## Search over share of Na replaced by Li for a target Poisson's ratio in NaRhO2 (R-3m)

This report covers a search for the share of Na replaced by Li that gives NaRhO2 (R-3m) a Poisson's ratio of 0.294 within 0.002, based on PET-OMAD-S calculations in UPET 0.3.1. The available settings are limited to 0, 33.3, 66.7 and 100 %, and no runs are possible in between.

Run 1 at 33.3 %: 0.289. Since the value is too low and one run does not show the trend, the next run is at 0 %. Result: 0.272.

Moving the other way, to 66.7 %, gives 0.301. Between 33.3 % and 66.7 % there is no further setting to try, and the target of 0.294 sits between their results without either being close enough. The nearest value is 0.289, from 33.3 %. Interpolation between the two points puts the target at about 47 %.